Matching a wanted minimum direct gap among crystals of space group Imm2

The task is to find, among 11 crystals of space group Imm2, one with a minimum direct gap of 0.494 eV within 0.050 eV. The minimum direct gap is calculated with LDA in VASP, candidate by candidate.

Earlier calculations give the following formation energy for the candidates:

| candidate | formation energy (eV/atom) |
|---|---|
| Al2GaAs3 | -0.41 |
| Zn3SeS2 | -0.81 |
| Ga3As2P | -0.35 |
| YScGaN3 | -1.47 |
| BaSrHf2O6 | -3.81 |
| Al4GaSb5 | -0.13 |
| Si2Ge3Sn | 0.04 |
| Zn3Cd2Te4Se | -0.40 |
| B3PN2 | -0.77 |
| Al2Ga2InP5 | -0.44 |
| MgZn2O3 | -2.14 |

The choice is guided by earlier results for crystals of space group Imm2: there, a higher formation energy mostly means a smaller minimum direct gap. Al2GaAs3 comes first and gives 1.422 eV. Too high. We move to a higher formation energy and take Si2Ge3Sn (0.04 eV/atom), which gives 0.506 eV. That matches the target of 0.494 eV, so this crystal is the one sought. The search ends after two runs.